One candidate at a time, PBE calculations in VASP give the formation energy of 9 crystals that contain hafnium, until one reaches -1.8135 eV/atom within 0.0800 eV/atom. The candidates and their known mean atomic masses are as follows.

| candidate | mean atomic mass (u) |
|---|---|
| HfMoSi (Pnma) | 101 |
| Hf2Nb3 (Fmmm) | 127 |
| ZrHf5N6 (C2/m) | 89 |
| SrHf2SnO6 (Pmm2) | 66 |
| Rb2Hf2O5 (P4/mmm) | 68 |
| Zr3Hf2MoN6 (Cm) | 68 |
| HfIrSi2 (Pmn2_1) | 107 |
| HfTi2VS8 (Pmmm) | 48 |
| Hf4NbC5 (R-3m) | 87 |

Within crystals that contain hafnium, earlier results link a higher mean atomic mass to a higher formation energy in most cases. This points the search to the next candidate.

For SrHf2SnO6, calculated first, the result is -2.9580 eV/atom. To raise the result, we choose ZrHf5N6, whose mean atomic mass of 89 u is higher. The calculation gives -1.7602 eV/atom. The search stops here, since this crystal meets the requirement. It took two runs.